Locating a target volume per atom within crystals of space group Fm-3m

The question is which of 10 crystals of space group Fm-3m has a volume per atom equal to 15.97 Å³ to within 0.20 Å³. Candidates are calculated one after another with PBEsol+D3(BJ), using GPAW.

Each candidate is listed with its mean atomic mass, which does not need to be calculated.

```
candidate   mean atomic mass (u)
AlNi3                       50.8
AlCu3                       54.4
Ti3Al                       42.6
Cs2InAgCl6                  70.1
Ti3Si                       42.9
Mn3Si                       48.2
Ti3Sn                       65.6
Fe3Ge                       60.0
Ta3Ru                      161.0
Ti3Ta                       81.1
```

In earlier results for crystals of space group Fm-3m, crystals with a higher mean atomic mass mostly also had a larger volume per atom, and this is used to direct the search.

Starting with AlCu3, the calculation yields a volume per atom of 11.59 Å³. The value is too low. Ti3Ta, with its higher mean atomic mass of 81.1 u, is calculated next and yields 15.93 Å³. The search is complete: the crystal sought has been identified after two runs.